## Electron affinity across films that contain gallium: finding a match to the target

Out of 13 films that contain gallium, which one has an electron affinity of 3.638 eV within 0.050 eV? Candidates are calculated one at a time with r2SCAN in VASP to answer this. Earlier calculations already give the band gap for every candidate, as listed here:

```
candidate,crystal structure,film,band gap (eV)
Ga2In3As5(11-20),R3m,4.2 Å,1.848
Ga5Sb2As2P(11-20),R3m,8.2 Å,1.127
Ga3In2As4P(11-20),R3m,8.2 Å,1.410
GaInBiAs(11-20),R3m,8.8 Å,0.810
AlGaIn2Sb4(010),Cm,9.1 Å,0.990
GaIn4Sb5(100),I-4m2,7.0 Å,0.347
AlGaIn2P4(010),Cm,6.1 Å,0.896
GaBN2(11-20),P3m1,4.3 Å,1.875
GaCuS2(110),I-42d,5.6 Å,1.219
AlGa2As2P(010),Imm2,11.9 Å,1.252
Ga2In2SbAs3(010),Cm,8.4 Å,1.215
GaAlAs2(100),Pmn2_1,6.0 Å,0.622
Al3Ga2Sb5(11-20),R3m,4.3 Å,1.560
```

In earlier results for films that contain gallium, those with a larger band gap have mostly had a smaller electron affinity, and this guides the choice here. Starting with AlGa2As2P(010), the calculation gives 4.174 eV. As the result lies above the target, the search continues with Ga2In3As5(11-20), where the band gap is larger at 1.848 eV, and obtains 3.564 eV. As the result lies below the target, the search continues with Al3Ga2Sb5(11-20), where the band gap is smaller at 1.560 eV, and obtains 3.673 eV. That matches the target of 3.638 eV, and the search ends after three runs.